**Search among crystals of space group Cmmm for a prescribed degree of spin polarisation near the Fermi level**

Which of 10 crystals of space group Cmmm has a degree of spin polarisation near the Fermi level of 99.3 % within 2.0 %? To answer this, the degree of spin polarisation near the Fermi level was calculated candidate by candidate using optB88-vdW in SIESTA 5.4.2. All crystal structures were relaxed beforehand with PBE.

The candidates and their known values of mean atomic mass are given in the table below.

<table>
<tr><th>candidate</th><th>mean atomic mass (u)</th></tr>
<tr><td>TiVO4</td><td>27.1</td></tr>
<tr><td>Fe7Ni</td><td>56.2</td></tr>
<tr><td>Fe7Pd</td><td>62.2</td></tr>
<tr><td>Mn2Ni2N</td><td>48.3</td></tr>
<tr><td>Fe7Co</td><td>56.2</td></tr>
<tr><td>Fe7Pt</td><td>73.2</td></tr>
<tr><td>RuOs</td><td>145.6</td></tr>
<tr><td>CoRu</td><td>80.0</td></tr>
<tr><td>MnFe7</td><td>55.7</td></tr>
<tr><td>VBiSe2O2</td><td>75.0</td></tr>
</table>

The choice of candidates relied on earlier results for crystals of space group Cmmm, in which the degree of spin polarisation near the Fermi level is mostly lower where the mean atomic mass is higher.

Starting with Fe7Pt, the degree of spin polarisation near the Fermi level comes out as 1.6 %. To raise the result, a candidate with a lower mean atomic mass was selected: TiVO4, with 27.1 u. It gives 99.7 %. The result matches the target of 99.3 % within the tolerance, so this is the crystal sought.